## On the pressure required for a given lattice parameter c of Y (hcp)

At what pressure does the lattice parameter c of Y (hcp) reach 5.426 Å, to within 0.008 Å? This question is addressed here by calculations with PET-OMAD-S in UPET 0.3.1. The set of settings at which calculations were possible is limited to 0, 1, 2 and 4 GPa.

At 2 GPa, the initial run yields 5.495 Å.

The value obtained so far is too high. Since pressure usually shortens the lattice parameters, the next run uses 4 GPa, which gives 5.423 Å.

This meets the target: at 4 GPa, the value is 5.423 Å.